### Searching crystals of space group P2/m that contain gold for a target longitudinal speed of sound

Which of 10 crystals of space group P2/m that contain gold has a longitudinal speed of sound of 4.430 km/s, to within 0.050 km/s? We calculate the longitudinal speed of sound one candidate at a time with MACE-MPA-0 in MACE.

Earlier calculations give the volume per atom for every candidate, as listed here.

| candidate | volume per atom (Å³) |
|---|---|
| AgAuRh2 | 15.87 |
| AgAu2Pt | 17.27 |
| InCuAu2Sn4 | 24.38 |
| In4Co7Au | 14.49 |
| LiAu2Pt | 16.46 |
| Ni2AgAu | 14.60 |
| Cu3AuSn4 | 20.55 |
| CuAuSnBi | 22.87 |
| CoAgAu2Sn4 | 21.93 |
| NiAu2Pt | 15.77 |

Earlier work on crystals of space group P2/m that contain gold shows that their longitudinal speeds of sound mostly fall as their volumes per atom grow, so the volume per atom of a candidate is a fair guide to its longitudinal speed of sound. Our first choice is Ni2AgAu, with a result of 4.122 km/s. The result is below the target. Next is In4Co7Au, with a smaller volume per atom of 14.49 Å³, which gives 4.403 km/s. This crystal is the one we were looking for.